# MgTe (wurtzite): biaxial strain in the (11-20) plane required for a given mean nearest-neighbour distance

Task: find the biaxial strain in the (11-20) plane that brings the mean nearest-neighbour distance of MgTe (wurtzite) to 2.799 Å (tolerance 0.002 Å). Method: SCAN, program: VASP. Only the following settings are available for calculation: -2, -1, 0, +1 and +2 %.

At 0 %, the first run yields 2.792 Å.

The current result is too low. It is known that stretching a crystal usually moves its atoms apart. The search therefore moves to +2 %, which yields 2.805 Å.

The linear estimate from the last two runs is about +1.1 %. The next run is at the nearest setting, +1 %, and gives 2.798 Å.

This meets the target: at +1 %, the value is 2.798 Å. The search took three runs.

The following table gives all runs in chronological order.

```
strain (%)  mean nearest-neighbour distance (Å)
0                                         2.792
2                                         2.805
1                                         2.798
```